## Picking a crystal from crystals of space group Cm that contain phosphorus by its minimum direct gap

Which of 11 crystals of space group Cm that contain phosphorus had a minimum direct gap of 0.7 eV, within 0.1 eV? To find out, we calculated the minimum direct gap of one candidate at a time, using GLLB-SC in GPAW 26.7.0. Before these calculations, the crystal structures had been relaxed with PBE. Before starting, we collected the known mean atomic mass of each candidate in a table.

| candidate | mean atomic mass (u) |
|---|---|
| Ga8SbP7 | 56.02 |
| Al4SbAsP2 | 45.82 |
| Ga3As2P | 65.00 |
| Ga2AsP | 61.34 |
| B6PN5 | 13.82 |
| Ga6As5P | 68.66 |
| GaInAsP | 72.61 |
| Al2AsP | 39.96 |
| Al2Ga2AsP3 | 45.16 |
| Ga2B3P2N3 | 27.58 |
| Ga7InAs7P | 72.39 |

Our choice was guided by earlier results for crystals of space group Cm that contain phosphorus. In those, a higher mean atomic mass had mostly come with a smaller minimum direct gap.

The first candidate was Ga3As2P, and its minimum direct gap came out as 1.2 eV. We were above the target. Following the rule of thumb, we tried GaInAsP, whose mean atomic mass of 72.61 u is higher. The result was 0.7 eV. The value lay within the tolerance, so this crystal was the one, and the search was complete after two runs.